This entry follows a search among 14 crystals of three elements for a bulk modulus of 40 GPa, to within 2 GPa. Each candidate was calculated in turn with PBE+D3(BJ) in GPAW. The mean nearest-neighbour distance of each candidate is known from earlier calculations and listed below.

```
candidate  structure  mean nearest-neighbour distance (Å)
LaSnPb2       P4/mmm                                3.422
CaCdCl4         C2/m                                2.670
ZrHf2Se6       P-31m                                2.671
In2PBr        Pmn2_1                                2.661
Si2CO2         I-4m2                                1.725
NbBr2Cl2          Cm                                2.440
W2TeS3        Pmc2_1                                2.458
GaIn3Se4        P3m1                                2.612
Mo3SnS8        P-6m2                                2.447
WSeS           P-6m2                                2.472
B4PN3          P-6m2                                1.572
ZrSeS           P2/m                                2.597
Al2BiSb         P4mm                                2.795
CdHgI4         P-4m2                                2.828
```

Earlier results for crystals of three elements show that those with a larger mean nearest-neighbour distance mostly have a lower bulk modulus. This guides the choice of the next candidate. The first candidate is Al2BiSb, whose bulk modulus comes out at 31 GPa. The value falls short, which points to a crystal with a smaller mean nearest-neighbour distance. Next is In2PBr (2.661 Å), giving 18 GPa. With In2PBr the value went the wrong way, contrary to the rule of thumb. Clearly the mean nearest-neighbour distance does not decide everything, and the search goes on. Since the value is too low, the next candidate should have a smaller mean nearest-neighbour distance. That is Mo3SnS8, at 2.447 Å, and it yields 56 GPa. A straight-line estimate through the last two results lands at a mean nearest-neighbour distance of about 2.537 Å. Since ZrSeS, at 2.597 Å, is closest among the rest, it was run next and gave 39 GPa. This crystal is the one we were looking for, so the search stops here.